## The net spin moment per atom of crystals of four elements and a search for a target value

I have 11 crystals of four elements to choose from and want one with a net spin moment per atom of 0.281 μB, within 0.060 μB. The net spin moment per atom is calculated with PBE in VASP, candidate by candidate. The crystal structures used here had already been relaxed with LDA. The following table lists the density of states near the Fermi level for every candidate, as known from earlier calculations.

```json
[
  {"candidate": "Ba2TaFeO6", "structure": "P4/mmm", "DOS within 0.2 eV of the Fermi level (states/eV per atom)": 0.3},
  {"candidate": "TaNbCrC3", "structure": "I4mm", "DOS within 0.2 eV of the Fermi level (states/eV per atom)": 0.4},
  {"candidate": "YFe2CoH6", "structure": "Amm2", "DOS within 0.2 eV of the Fermi level (states/eV per atom)": 0.6},
  {"candidate": "Ba2TaRuO6", "structure": "P4/mmm", "DOS within 0.2 eV of the Fermi level (states/eV per atom)": 0.3},
  {"candidate": "MnFe3NiPt", "structure": "P3m1", "DOS within 0.2 eV of the Fermi level (states/eV per atom)": 1.1},
  {"candidate": "La2CoRuO6", "structure": "Fm-3m", "DOS within 0.2 eV of the Fermi level (states/eV per atom)": 0.5},
  {"candidate": "Sr2HfFeO6", "structure": "Fm-3m", "DOS within 0.2 eV of the Fermi level (states/eV per atom)": 0.3},
  {"candidate": "CaVPbO4", "structure": "I4mm", "DOS within 0.2 eV of the Fermi level (states/eV per atom)": 0.3},
  {"candidate": "La2Fe3AuSi4", "structure": "P-4m2", "DOS within 0.2 eV of the Fermi level (states/eV per atom)": 0.7},
  {"candidate": "Fe3CoNiPt", "structure": "P3m1", "DOS within 0.2 eV of the Fermi level (states/eV per atom)": 0.9},
  {"candidate": "Fe3NiPtRu", "structure": "P3m1", "DOS within 0.2 eV of the Fermi level (states/eV per atom)": 1.2}
]
```

Earlier results for crystals of four elements show that those with a higher density of states near the Fermi level mostly have a larger net spin moment per atom. I use this to guide my choice. My first calculation is for Sr2HfFeO6, and it gives 0.200 μB. The result lies below the target. Next I take La2CoRuO6, with a higher density of states near the Fermi level of 0.5 states/eV per atom, and obtain 0.369 μB. A straight line through the last two results puts the target at a density of states near the Fermi level of about 0.4 states/eV per atom. Of the crystals left, TaNbCrC3 comes nearest, with 0.4 states/eV per atom, and it gives 0.306 μB. This is the crystal I was looking for, so the search ends here.